## Finding the share of Sb replaced by N that gives GaSb (zinc blende) a chosen mean nearest-neighbour distance

We want the mean nearest-neighbour distance of GaSb (zinc blende) to come to 2.272 Å, within 0.040 Å, and ask which share of Sb replaced by N achieves this. The answer comes from PBEsol calculations in VASP. We can carry out runs at 0, 25, 50, 75 and 100 % and at no other settings.

At 75 %, the starting point, the result is 2.102 Å. The value is too low, but from one run we cannot tell the direction. So we try 100 %, which gives 1.947 Å. Drawing a straight line through the last two results, we expect the target at roughly 48 %. We run at 50 %, the closest available setting, and obtain 2.186 Å. A straight line through the last two runs reaches the target at about 32 %. The nearest setting available is 25 %, which gives 2.278 Å. This is within the tolerance, and the search ends here after four runs.

Here are all the runs from this section, arranged in the order in which they were performed.

| share replaced (%) | mean nearest-neighbour distance (Å) |
|---|---|
| 75 | 2.102 |
| 100 | 1.947 |
| 50 | 2.186 |
| 25 | 2.278 |